Which biaxial strain in the (0001) plane gives NiRu (P3m1) an in-plane stress of 3.7 GPa? We accept results within 0.9 GPa. The calculations use Quantum ESPRESSO with PBE. The choice is limited to -1.6, -0.8, +0.8 and +1.6 %. A run at a setting in between is not possible.

At −1.6 %, the first run gives −9.3 GPa. From physics we know that more stretching needs more tensile stress. The current value is too low, so we move to −0.8 %. The result is −4.4 GPa. We draw a straight line through the last two results. It meets the target near +0.52 %. We run at +0.8 %, the closest setting, and get 4.3 GPa. The result lies within the tolerance of the target value. We stop.

The next table gives every run from this text, from first to last.

| strain (%) | in-plane stress (GPa) |
|---|---|
| −1.6 | −9.3 |
| −0.8 | −4.4 |
| 0.8 | 4.3 |